## Search for the pressure that gives Mg2SiGeN4 (Pc) a target lattice parameter c

At which pressure does Mg2SiGeN4 (Pc) have a lattice parameter c of 8.241 Å? A deviation of up to 0.007 Å is accepted. The search uses PBEsol calculations run in the unnamed code. The set of accessible settings is limited to 0, 2.5, 5 and 10 GPa.

At 0 GPa, the first run gives 8.278 Å.

The current value is too high. It is known that pressure usually shortens the lattice parameters. The next setting is chosen on that basis. The run uses 2.5 GPa. It gives 8.240 Å. The target of 8.241 Å is met within the tolerance. The search stops here.